Among 11 crystals of space group P31m that contain phosphorus, which one comes to a lattice parameter c of 6.185 Å, within 0.070 Å? To find out, PBE calculations are run in the unnamed code, one crystal at a time. We already have the mean atomic mass for all candidates, as listed here.

```
candidate      mean atomic mass (u)
Ga6P5N                         48.9
Ga6PN5                         43.3
Al5GaAs3P3                     43.5
Al5BP6                         27.6
In6Sb3AsP2                     99.3
Ga2InB3P3N3                    35.1
Ga6Sb3AsP2                     76.7
Al6Sb3AsP2                     55.3
Ga6Sb3As2P                     80.4
In6SbAs2P3                     87.8
Al3In3Sb2AsP3                  69.7
```

Earlier results for crystals of space group P31m that contain phosphorus show that those with a higher mean atomic mass mostly have a larger lattice parameter c. This guides the choice of the next candidate. Candidate 1 is In6Sb3AsP2. The calculation gives 7.368 Å. The result is too high. We move to a crystal with a lower mean atomic mass, Al6Sb3AsP2 (55.3 u), which gives 6.864 Å. Above the target. Next is Al5BP6, with a mean atomic mass of 27.6 u, which is lower. The calculation gives 6.202 Å. The result is within the tolerance. This is the crystal we were searching for.